Screening crystals that contain sulfur for a target effective electron mass

I search 11 crystals that contain sulfur for an effective electron mass of 0.375 mₑ, within 0.020 mₑ, calculating each candidate in turn with PBEsol+D3 in GPAW 26.7.0. The geometries come from a prior relaxation carried out with r2SCAN+D3(BJ). From earlier calculations I already have the minimum direct gap for every candidate:

| candidate | structure | minimum direct gap (eV) |
|---|---|---|
| H16C11S2 | P-1 | 1.780 |
| Al4Se3S | P3m1 | 2.024 |
| Ga4Se3S | P3m1 | 0.888 |
| Ga4Se3S | Cm | 1.052 |
| In4SeS3 | P1 | 1.456 |
| Sn3Se5S | Cm | 0.742 |
| Ga2TeS | R3m | 0.656 |
| ZnPS3 | C2/m | 2.443 |
| BiSBr | Pnma | 1.899 |
| Ga4In4Se7S | P3m1 | 0.468 |
| Ga7InSe7S | P3m1 | 0.810 |

I choose the next candidate using a trend seen earlier for crystals that contain sulfur: where the minimum direct gap is larger, the effective electron mass is mostly larger as well.

1. My first run is for Al4Se3S, and the result is 0.569 mₑ.
2. The result is above the target. Next is BiSBr, with a smaller minimum direct gap of 1.899 eV, which gives 0.387 mₑ.

That matches the target of 0.375 mₑ within the tolerance, and I stop after two runs.